### Locating a target band gap among crystals of space group P-3

The search concerns 14 crystals of space group P-3, of which one with a band gap of 1.599 eV (within 0.200 eV) is wanted. Each band gap is calculated separately with HSE06@PBE in GPAW. The crystal structures had been relaxed beforehand with PBEsol.

For every candidate, the mean atomic mass is already available, as listed below.

| candidate | mean atomic mass (u) |
|---|---|
| Na2SnAs2S6 | 46.08 |
| Ba3P6N8O6 | 35.04 |
| K3NaTe2O6 | 40.96 |
| K2TeO3 | 42.30 |
| Tl2SnAs2S6 | 79.06 |
| BaGa2Si2O8 | 35.46 |
| BaAl2Si2O8 | 28.88 |
| K2SnAs2S6 | 49.01 |
| CsSbP2O8 | 37.05 |
| Mg4Ta2O9 | 40.21 |
| KNa3Te2O6 | 38.27 |
| K3NaSe2O6 | 32.85 |
| Na2TeO3 | 36.93 |
| K2SnF6 | 34.54 |

It is known from earlier results for crystals of space group P-3 that the band gap is mostly smaller when the mean atomic mass is higher. The search is directed accordingly. As the first candidate, Na2TeO3 is calculated, and its band gap comes out as 4.447 eV. As the value is too high, K2SnAs2S6 is calculated next, its mean atomic mass being higher at 49.01 u. The result is 2.014 eV. The result exceeds the target, and a candidate with a higher mean atomic mass is therefore chosen, namely Tl2SnAs2S6 (79.06 u). It yields 1.706 eV. The target value of 1.599 eV is reached with this crystal, after three runs in total.